## Tuning the density of GeSn2C (I2_12_12_1) through the biaxial strain in the (001) plane

Our aim is a density of 6.305 g/cm³ for GeSn2C (I2_12_12_1), within 0.008 g/cm³, by choosing the biaxial strain in the (001) plane. We find the right setting through PET-OMAD-S calculations done with UPET 0.3.1. Only the following settings can be computed: 0, +1.2, +2.4 and +3.6 %.

A first run at 0 % gives a value of 6.383 g/cm³.

We know that stretching a crystal usually lowers its density. With the current value too high, this points to +2.4 % as the next setting, and the run there gives 6.289 g/cm³.

The runs at 0 % and +2.4 % lie on either side of the target, so we try +1.2 % in between and obtain 6.330 g/cm³.

At this point the search stops. The results for +1.2 % and +2.4 %, two adjacent settings, enclose the target of 6.305 g/cm³, but neither is within the tolerance, and no setting lies between them. Of the two, +2.4 % comes closest with 6.289 g/cm³. Interpolating linearly, one would expect the target near +1.9 %.